**Finding the biaxial strain in the (100) plane that gives CrW2MoN4 (Cm) its wanted volume per atom**

Which biaxial strain in the (100) plane gives CrW2MoN4 (Cm) a volume per atom of 9.802 Å³, within 0.020 Å³, is the question here, and calculations with PET-OMat-S in UPET 0.3.1 settle it. We restrict the runs to -1.5, -0.75, 0, +0.75 and +1.5 %, and no intermediate settings are computed.

The first run, at 0 %, gives 9.704 Å³.

The value so far is too low. Since stretching a crystal usually gives it more volume, the search moves to +0.75 %, which gives 9.812 Å³.

With this result inside the tolerance, the search concludes.